## Adjusting strain along [0001] under uniaxial stress to reach a target volume per atom in BaLiBi (P-62m)

Goal: find the strain along [0001] under uniaxial stress at which the volume per atom of BaLiBi (P-62m) equals 34.257 Å³ to within 0.020 Å³. Method: PBE calculations in VASP 6.6.1. For this question, the set of allowed settings is fixed: -1, 0, +1 and +2 %.

We start at 0 %. The result is 34.373 Å³.

The next run uses −1 % and gives 34.266 Å³. This choice follows from two facts: the value so far is too high, and stretching a crystal usually gives it more volume.

This result is within the tolerance, and the search ends after two runs.